**Which of the crystals that contain hafnium has the wanted formation energy**

The task is to find, among 9 crystals that contain hafnium, one with a formation energy of -1.92 eV/atom within 0.06 eV/atom. Each candidate is calculated in turn with r2SCAN in VASP 6.6.1.

Already available for every candidate is its mean atomic mass:

```
candidate,structure,mean atomic mass (u)
Hf2TiTaNbC5,Imm2,73.88
Hf2MoN3,P-3m1,82.49
HfCo2SiGe,Cmcm,79.41
HfTi3N4,Pm-3m,47.26
HfTiGe2O6,P4/mmm,46.76
ZrHfTi2N4,Cm,52.68
Sr3HfTi2O9,P4/mmm,45.41
HfTa3Al2C2,P3m1,99.92
Hf2Ti3NbN6,C2/m,56.46
```

Earlier results for crystals that contain hafnium show that those with a higher mean atomic mass mostly have a higher formation energy. This guides the choice of the next candidate.

Starting with HfTa3Al2C2, the result is -0.67 eV/atom. That is too high, so a crystal with a lower mean atomic mass comes next: Hf2TiTaNbC5, with a mean atomic mass of 73.88 u. It gives -1.00 eV/atom. Since the value is too high, the search moves to a lower mean atomic mass. The choice is ZrHfTi2N4 (52.68 u), which gives -1.95 eV/atom. That matches the target of -1.92 eV/atom, and the search stops after three runs.